## Finding the pressure that gives KCl (rock salt) a target band gap

Here we search for the pressure that brings the band gap of KCl (rock salt) to 5.98 eV within 0.03 eV, using r2SCAN in VASP 6.6.1. Keep in mind that runs are possible only at 0, 1, 2, 3 and 4 GPa.

At 4 GPa, the starting point, the result is 6.40 eV.

The first run used a setting at one end of the range, and its value came out too high. That leaves only settings on one side, so the next run uses 2 GPa, which gives 6.15 eV.

Fitting a straight line through the last two results gives about 0.6 GPa. The next run is at 1 GPa, as close as we can get, and it gives 6.00 eV.

With this, we are within the tolerance of the target, and no further runs are needed.